For SrTaNO2 (Pmc2_1), the thickness of a film with (010) faces is varied until the electron affinity comes within 0.20 eV of 1.02 eV. All runs use PBEsol in the unnamed code. No setting other than 5.7, 11.5, 17.2 and 23 Å is open for a run.

Starting at 23 Å gives a value of 4.16 eV. The first run sat at the edge of the available settings. It came out too high. Settings on only one side are left to try. The run with 11.5 Å gives 3.67 eV. Not far enough yet. The next setting is 5.7 Å, further in the same direction. It gives 1.00 eV. That meets the target. The answer is 5.7 Å, with 1.00 eV.